Our task is to find, among 10 crystals of space group Pmmm, a crystal whose Debye temperature is 406.1 K, within 8.0 K. We use PET-OMat-S in UPET and calculate one candidate after another.

Here is the mean nearest-neighbour distance for each candidate, as found in earlier calculations:

| candidate | mean nearest-neighbour distance (Å) |
|---|---|
| MnFe2Co3Ni2 | 2.479 |
| NbCoRuMo | 2.699 |
| CoPdPtRu | 2.681 |
| TiAlCoIr | 2.593 |
| Al4NiIr2Ru | 2.568 |
| FeNiPt2 | 2.636 |
| CoAgPdPt | 2.732 |
| MnFe3Co2Pt2 | 2.566 |
| FeNi5 | 2.483 |
| SnPb3TeSe2S | 3.054 |

Earlier results tell us something useful about crystals of space group Pmmm: when the mean nearest-neighbour distance is larger, the Debye temperature is mostly lower. This guides which candidate we pick. For Al4NiIr2Ru, the first one we try, the Debye temperature is 469.1 K. That is too high, so next we try a crystal with a larger mean nearest-neighbour distance: CoAgPdPt, whose mean nearest-neighbour distance is 2.732 Å. It gives 278.9 K. A straight line through the last two results puts the target at a mean nearest-neighbour distance of about 2.622 Å. Of the crystals left, FeNiPt2 comes nearest, with 2.636 Å, and it gives 375.1 K. With a straight line through the last two results, the target should be at a mean nearest-neighbour distance of about 2.605 Å. Nearest to that among the rest is TiAlCoIr, at 2.593 Å, which gives 396.1 K. Here the search comes to an end without a hit. To see why, look at the range: based on what we have computed and the rule behind the search, the mean nearest-neighbour distance should sit between 2.568 Å and 2.593 Å. Every candidate still left lies outside it. Of the crystals we did compute, TiAlCoIr came closest, with 396.1 K.